**Adjusting pressure to reach a target change in volume per atom in AlIr (CsCl type)**

For AlIr (CsCl type), we look for the pressure that gives a change in volume per atom of -3.89 % within 0.30 %. The change in volume per atom is calculated with vdW-DF-cx, using SIESTA. For this question, the set of allowed settings is fixed: 4, 8, 12 and 16 GPa.

Starting at 8 GPa, the calculation gives -3.05 %. The value is above the target. With only one run we cannot tell which way to move, so we try 4 GPa. The result is -1.60 %.

A linear estimate from the last two runs puts the target near 10.3 GPa. We use the closest available setting, 12 GPa. It gives -4.38 %. Here the search stops without success. The closest result is -4.38 %, from 12 GPa. It is one of two neighbouring settings, 8 GPa and 12 GPa, whose results lie on either side of the target of -3.89 %. Neither is within the tolerance. A straight line between these two results meets the target at about 10.5 GPa.